## Finding the biaxial strain in the (001) plane that gives RbTl2Bi (Heusler) a chosen mean nearest-neighbour distance

The aim here is to find the biaxial strain in the (001) plane at which the mean nearest-neighbour distance of RbTl2Bi (Heusler) reaches 3.593 Å, to within 0.001 Å. This was done with calculations using PBE in VASP 6.6.1. In practice, runs were possible at the following settings and no others: -0.8, 0, +0.8 and +1.6 %.

A first run was made at +1.6 %, and the result is 3.613 Å. It is known that stretching a crystal usually moves its atoms apart. As the result up to this point was too high, this pointed towards 0 %, which gave 3.599 Å. A linear estimate from the last two runs puts the target at roughly −0.69 %, so the next run was at −0.8 %, the closest setting available. It gives 3.593 Å. This lies close enough to the target of 3.593 Å, and the search was therefore stopped after three runs.